Goal: find the biaxial strain in the (10-10) plane that brings the density of Ti3Ta3Si2C4 (P3m1) to 8.305 g/cm³, give or take 0.020 g/cm³. Method: SevenNet-0, code: SevenNet. Calculations can be done at 0, +1.5, +3 and +4.5 %, and at no other setting.

At 0 % the result is 8.708 g/cm³. Our last value was too high, and since stretching a crystal usually lowers its density, we know where to look next. The run at +1.5 % gives 8.578 g/cm³.

From the last two runs, a straight line predicts the target at roughly +4.6 %. The nearest setting on offer is +4.5 %. It yields 8.307 g/cm³. That is within the tolerance, so the search ends here.